### BaTiO3 (cubic perovskite): determination of the biaxial strain in the (001) plane that yields a specified band gap

At which biaxial strain in the (001) plane does BaTiO3 (cubic perovskite) attain a band gap of 2.681 eV, within 0.010 eV? The question was addressed by a series of HSE03 calculations in VASP. These calculations start from structures relaxed with a different method, PBE. The runs are restricted to the settings 0, +1, +2 and +3 %.

At 0 %, the first calculation yielded 2.806 eV. The first run was made at the extreme end of the available settings, and its result was too high. Only settings on one side therefore remain, and +1 % was taken next. It gave 2.741 eV.

A straight line through the last two runs reaches the target at about +1.9 %. The nearest available setting, +2 %, gave 2.677 eV. This lies within the tolerance, and the search was completed.